For Co (fcc), the thickness of a film with (110) faces is changed until the surface energy is 2.241 J/m², within 0.003 J/m². All runs are done with SevenNet-0 in SevenNet 0.13.0. Only the values 3.7, 6.1, 8.6 and 11 Å can be sampled in the calculations.

At 6.1 Å, the first run gives 2.333 J/m². The result is above the target. A single run cannot show the direction, so the next run is at 3.7 Å. It gives 2.580 J/m². That step went the wrong way. Turning back, the run at 11 Å gives 2.240 J/m². The value is within the tolerance. No further runs are needed. The search took three runs.